**AlP (wurtzite): choosing the biaxial strain in the (0001) plane to reach a target minimum direct gap**

The question here is at which biaxial strain in the (0001) plane the minimum direct gap of AlP (wurtzite) reaches 2.45 eV, within 0.02 eV. We answer it with PBEsol calculations in FLEUR MaX-R8.1. Keep in mind that calculations can be run only at -2.25, -1.5, -0.75 and 0 %, so the answer has to be one of these settings.

The search begins at -1.5 %, with a result of 2.58 eV. Since the result is too high and the direction is not yet known, a second run follows at -0.75 %, giving 2.46 eV. With this result inside the tolerance, the search is complete. It took two runs in total.